# Selection of a candidate from crystals of space group C2 on the basis of Young's modulus

Which of 10 crystals of space group C2 has a Young's modulus of 104.0 GPa within 9.0 GPa? To answer this, candidates were calculated one after another using PET-OMat-S as implemented in UPET.

Earlier calculations provide the volume per atom for every candidate. These values are collected in the following table.

| candidate | volume per atom (Å³) |
|---|---|
| In2CuAgSe2S2 | 25.2 |
| Mg2Hg2GePb3As8 | 29.6 |
| ScAlCdTe2S2 | 30.7 |
| ZnHg2Se3 | 27.2 |
| Zr2Ti2Si5Ge3 | 16.2 |
| Zn2Ge2As3P | 22.7 |
| Sc4AlInN6 | 11.3 |
| Al3InAg4Se8 | 26.2 |
| Al2GaIn5Te8 | 32.6 |
| Ta4As3P | 17.2 |

The choice of the next candidate draws on earlier results for crystals of space group C2, in which a larger volume per atom was mostly accompanied by a lower Young's modulus. We began with Zr2Ti2Si5Ge3, obtaining a Young's modulus of 203.2 GPa. The value lies above the target. The next candidate, Zn2Ge2As3P, has a larger volume per atom of 22.7 Å³ and yields 99.0 GPa. The search thus ends with this crystal, whose value agrees with the target of 104.0 GPa within the tolerance.